# Ionisation energy as a criterion for choosing among films with (110) faces

Among 11 films with (110) faces, one is sought whose ionisation energy equals 5.07 eV to within 0.10 eV. Candidates are calculated in turn with PBE, using GPAW 26.7.0. These calculations start from structures that had been relaxed with PBEsol.

Earlier calculations provide the band gap for every candidate. These values are given in the following table.

| candidate | crystal structure | film | band gap (eV) |
|---|---|---|---|
| TiO2(110) | P4_2/mnm | 13.0 Å | 2.1 |
| Pb5TeSe4(110) | C2/m | 8.2 Å | 1.0 |
| CaSO4(110) | F-43m | 6.0 Å | 5.1 |
| GaAgSe2(110) | I-42d | 4.2 Å | 2.3 |
| C(110) | diamond | 3.8 Å, H-capped | 2.7 |
| NaC(110) | I4_1/acd | 7.1 Å | 3.4 |
| PbTe(110) | rock salt | 9.1 Å | 0.9 |
| ZnTe(110) | zinc blende | 19.3 Å | 1.7 |
| NaCl(110) | rock salt | 4.0 Å | 4.5 |
| SiO2(110) | – | 11 Å, O at the surface | 4.3 |
| InAlN2(110) | I-42d | 8.3 Å | 1.0 |

For films with (110) faces, previous results indicate that the ionisation energy is mostly higher where the band gap is larger. The choice of the next candidate is based on this trend.

PbTe(110) is calculated first and gives 4.51 eV. A larger band gap is called for, as the last value was too low. For ZnTe(110), with a band gap of 1.7 eV, the calculation gives 5.10 eV. Since this result is within the tolerance, the crystal in question is the one looked for.